Finding the biaxial strain in the (10-10) plane that gives NiPd (WC type) a chosen volume per atom

This part searches for a value of the biaxial strain in the (10-10) plane that brings the volume per atom of NiPd (WC type) to 12.879 Å³. Results within 0.010 Å³ count as a match. The method is PBEsol, and the program is GPAW. Results can be computed for 0, +0.75, +1.5 and +2.25 %, but not for any other setting.

The search begins at 0 %. Here the result is 12.794 Å³.

So far the result is too low. Since stretching a crystal usually gives it more volume, the next setting should be +0.75 %. The run with +0.75 % gives 12.885 Å³. This result is within the tolerance of the target. The search ends here.